To find out which biaxial strain in the (0001) plane brought the phonon-limited electron mobility at 300 K normal to the strained plane of InN (wurtzite) to 4168.9 cm²/(V s) (within 6.0 cm²/(V s)), I did a series of calculations in Quantum ESPRESSO 7.5 with PBEsol. The mobility also draws on other calculations: HSE06 bands from VASP, and GGA electron–phonon couplings from Quantum ESPRESSO. Runs were possible at 0, +1.5, +3 and +4.5 % and at no other settings.

The first run, at 0 %, gave 4475.0 cm²/(V s). The result from the first run, made at an end setting, was too high. Because no setting existed past that end, the search could only continue in one direction, and +1.5 % gave 4237.2 cm²/(V s).

The result had moved toward the target without reaching it, so I pushed on to +4.5 % and got 4153.3 cm²/(V s). The target lay between the results at +1.5 % and +4.5 %, so the next run was at +3 %, between the two. It gave 4183.5 cm²/(V s). Neither +3 % nor +4.5 % gave a result within the tolerance, although these two neighbouring settings straddled 4168.9 cm²/(V s). Interpolating linearly between them gave about +3.7 %. Of the two, +3 % came closest with 4183.5 cm²/(V s).